In this exercise we look for the biaxial strain in the (100) plane at which Fe2CoRh (Cmmm) has a mean nearest-neighbour distance of 2.5197 Å, within 0.0008 Å. The calculations are done with MACE-MPA-0 in MACE. In this exercise the calculations can be carried out only at the settings 0, +0.5, +1 and +1.5 %, so the answer must be chosen from among these values.

The first run, at +0.5 %, gives 2.5219 Å.

At this stage the value is too high. It is known that stretching a crystal usually moves its atoms apart, and so the setting 0 % should bring the value closer to the target. The run gives 2.5178 Å. The target of 2.5197 Å falls between the results for 0 % and +0.5 %, two neighbouring settings, and neither of these results lies within the tolerance. The nearer is 0 %, at 2.5178 Å. If the result changed linearly between the two settings, the target would be reached at about +0.23 %.